# Dependence of the lattice parameter b of GeSn2N4 (Pm) on the pressure and choice of a working point

Target: a lattice parameter b of 3.2902 Å for GeSn2N4 (Pm), within 0.0020 Å, reached by adjusting the pressure. Method: PBEsol, in the unnamed code. We can perform runs at 0, 2, 4 and 6 GPa, but at no other settings.

We begin at 0 GPa, which yields 3.3059 Å. The value so far is too high. Since pressure usually shortens the lattice parameters, the next run moves to 2 GPa, which gives 3.2898 Å. That is within the tolerance, and no further run is needed. Between the runs, an interpolation places the exact value of 3.2902 Å near 1.95 GPa.